Using PBEsol in GPAW, I calculate the formation energy of 8 crystals that contain antimony one at a time until one gives -1.85 eV/atom within 0.07 eV/atom.

Below, the candidates are listed with their known mean atomic mass.

```json
[
  {"candidate": "GeBiSbTe4 (C2/m)", "mean atomic mass (u)": 131},
  {"candidate": "TaVSb2O10 (Cm)", "mean atomic mass (u)": 45},
  {"candidate": "In3SbP2 (P3m1)", "mean atomic mass (u)": 88},
  {"candidate": "Cu2SbBr (P3m1)", "mean atomic mass (u)": 82},
  {"candidate": "AlIn2Sb2As (I-4m2)", "mean atomic mass (u)": 96},
  {"candidate": "TaSbO4 (Pc)", "mean atomic mass (u)": 61},
  {"candidate": "ScSnSbS4 (I-4m2)", "mean atomic mass (u)": 59},
  {"candidate": "GaIn2SbAs2 (Imm2)", "mean atomic mass (u)": 95}
]
```

I chose candidates with this in mind: among crystals that contain antimony, earlier results show that the formation energy is mostly higher where the mean atomic mass is higher.

The first candidate is ScSnSbS4, with a formation energy of -0.83 eV/atom. That is too high, so I take a crystal with a lower mean atomic mass next: TaVSb2O10, with 45 u. It gives -1.88 eV/atom. This crystal meets the target of -1.85 eV/atom, which ends the search.